Calculations with MACE-MPA-0 in MACE tell us at which pressure the lattice parameter a of LaTe (rock salt) equals 6.3405 Å within 0.0070 Å. Only the settings 0, 1.5, 3 and 4.5 GPa are available for a run, and the search stays within them.

The search begins at 0 GPa, which gives 6.4851 Å. The current result is too high. Since pressure usually shortens the lattice parameters, the next run moves to 3 GPa, which gives 6.3810 Å. A straight line through the last two runs reaches the target at about 4.2 GPa. The nearest available setting is 4.5 GPa, and it gives 6.3370 Å. This meets the target of 6.3405 Å within the tolerance, after three runs in total.